For GaSb (zinc blende), the biaxial strain in the (001) plane is varied until the strain normal to the plane reaches -2.3 % within 0.2 %. Each run is a PBEsol calculation in Quantum ESPRESSO 7.5. No values are stored for settings other than -2.4, -1.2, +1.2 and +2.4 %.

A first calculation at +1.2 % yields -1.1 %. So far the result is too high, and a crystal that is stretched in a plane usually gets thinner across it. This points to +2.4 % as the next setting. It gives -2.3 %. That result is close enough to -2.3 %, and the search stops after two runs.